Among 12 films that contain germanium, which one has an electron affinity of 3.430 eV, to within 0.050 eV? Candidates are calculated one after the other with PBE in VASP. All calculations were performed on structures that had been relaxed beforehand with PBEsol. Values of the band gap from earlier calculations are available for each candidate and are shown in the table below.

```
candidate           crystal structure                    film  band gap (eV)
Si2Ge(11-20)                    P-3m1         7.8 Å, H-capped            1.2
GeO2(100)                           –  11 Å, O at the surface            2.2
GeTe(11-20)                       R3m                  12.5 Å            0.6
Ge5Te4S(010)                       Cm                   8.2 Å            0.6
Si2Ge3Sn(100)                   I-4m2         4.1 Å, H-capped            1.4
Si2GeC(11-20)                    P3m1                   6.9 Å            0.2
Ge3Sn(10-10)                    P-3m1        14.4 Å, H-capped            0.2
Sc2GeS4(100)                    I-4m2                   7.8 Å            0.6
Si3GeSn2(11-20)                  P3m1         8.3 Å, H-capped            1.2
Ge3Sn3Te3SeS2(010)                 Cm                  12.4 Å            0.7
Ge2SnSe3(11-20)                  P3m1                   8.0 Å            0.7
RbGeCl3(100)                   P2_1/m                  21.9 Å            3.7
```

Among films that contain germanium, a larger band gap has mostly been found together with a smaller electron affinity in earlier results, and the search is directed accordingly.

1. The search begins with Si2GeC(11-20). Its electron affinity is calculated to be 4.425 eV.
2. The target has been exceeded, which calls for a larger band gap. The next candidate is Si2Ge(11-20), with 1.2 eV, and the result is 3.456 eV.

With 3.456 eV, Si2Ge(11-20) satisfies the target, and no further candidates need to be calculated.